For LiI (rock salt), we search for the pressure that yields a change in volume per atom of -4.39 % within 0.50 %, running PBE calculations in ABINIT. Only the settings 1, 2, 3 and 4 GPa enter the calculations, so the answer must come from among them.

Starting at 2 GPa, we find -7.97 %. The first value is too low, but the way up is not yet clear. A run at 3 GPa gives -10.93 %. Drawing a straight line through the two latest results puts the target near 0.8 GPa. At 1 GPa, the closest setting on offer, the result is -4.42 %. The value now falls within the tolerance, which ends the search after three runs.